Among 15 crystals that contain indium, the one with a density of 4.467 g/cm³, within 0.070 g/cm³, is sought. The density is calculated with HSE06+D3 in VASP 6.6.1 for one candidate at a time. Known values of the mean atomic mass for the candidates are collected in the table below.

| candidate | mean atomic mass (u) |
|---|---|
| Ga7InTe3Se5 (P3m1) | 86.28 |
| InS (P6_3/mmc) | 73.44 |
| GaInS3 (Cmc2_1) | 56.14 |
| In8SeS7 (R3m) | 76.37 |
| Al3InSe4 (Cm) | 63.96 |
| In2Se3 (P-3m1) | 93.31 |
| In2Sb2SeS (Pm) | 97.37 |
| InTe (R3m) | 121.21 |
| In2TeSe (P3m1) | 109.05 |
| InGeTe3 (R-3) | 114.05 |
| InSbS (C2/m) | 89.55 |
| InSe (R-3m) | 96.90 |
| NbInF8 (Amm2) | 35.97 |
| Al5In3Se8 (Cm) | 69.45 |
| In4Sb4SeS3 (Cm) | 93.46 |

The choice of candidates is guided by earlier results for crystals that contain indium, in which a higher mean atomic mass mostly goes with a higher density.

The search starts with In2Sb2SeS, which gives 4.972 g/cm³. The last result exceeds the target. A candidate with a lower mean atomic mass is therefore calculated: In8SeS7 (76.37 u), which yields 4.614 g/cm³. A linear estimate from the last two results places the target near a mean atomic mass of 67.75 u. The closest remaining candidate is Al5In3Se8, at 69.45 u, which yields 4.263 g/cm³. Drawing a straight line through the last two points, the target should sit near a mean atomic mass of 73.47 u. InS is nearest among those left, with 73.44 u, and comes out at 4.542 g/cm³. The search was ended at this stage. According to the guiding rule and the values computed so far, a mean atomic mass between 69.45 u and 73.44 u would be required. None of the untried candidates has a mean atomic mass in that range. The closest value, 4.542 g/cm³, was obtained for InS.